The question addressed was at what strain along [001] under uniaxial stress the uniaxial stress of SiC (zinc blende) would be -4.0 GPa, with a tolerance of 0.8 GPa. It was answered by a series of PBEsol calculations in SIESTA. No settings other than -2.4, -1.2, +1.2 and +2.4 % could be used for the runs.

The search began at +1.2 %, where the result was 3.9 GPa. The current value was too high, and because more stretching needs more tensile stress, the search turned to the side this implied. At -2.4 % the result was -7.2 GPa. A linear estimate from the last two runs placed the target near -1.4 %. The run was made at the closest available setting, -1.2 %, and gave -3.7 GPa. This value satisfied the tolerance set for the target, and the search finished after three runs in total.